The search runs over 10 crystals that contain hafnium. The target formation energy is -3.1388 eV/atom, within 0.0900 eV/atom. One candidate at a time gets a PBEsol calculation in Quantum ESPRESSO. The table below lists the mean nearest-neighbour distance for each candidate. These values come from earlier calculations.

```
candidate,mean nearest-neighbour distance (Å)
ZrHfTiNbO8 (Pm),2.023
HfNbC2 (P4/mmm),2.259
HfTi2VSi4Ge4 (C222),2.551
HfCrN2 (Pmm2),2.107
HfTi7Si7Ge (Pm),2.489
Sr2HfTaO6 (I4/m),2.136
HfTiPb2O6 (P4/mmm),2.143
HfSiGeO6 (P2),1.696
Zr2HfSiO8 (I-4),1.882
ZrHfCN (Pm),2.271
```

Among crystals that contain hafnium, earlier results link the two properties. A larger mean nearest-neighbour distance mostly comes with a higher formation energy. That guides the next choice.

1. We start with HfTi7Si7Ge. The result is -0.8298 eV/atom.
2. Above target. We go to ZrHfTiNbO8, with its smaller mean nearest-neighbour distance of 2.023 Å, and get -3.1805 eV/atom.

This meets -3.1388 eV/atom within the tolerance. So the search has found its crystal.